The aim is to find the biaxial strain in the (001) plane at which In2WO6 (P4_2/mnm) has a mean nearest-neighbour distance of 1.9989 Å, within 0.0010 Å. Each run is a PBE calculation in the unnamed plane-wave code. The search is limited to the settings -2, -1, 0, +1 and +2 %, since runs are possible there and nowhere else.

At 0 %, the first value is 1.9870 Å. So far the result is too low. It is known that stretching a crystal usually moves its atoms apart. This points to +2 % as the next setting, which gives 1.9993 Å. That meets the target within the tolerance, so the search finishes with two runs. By interpolation, the setting for exactly 1.9989 Å is about +1.93 %.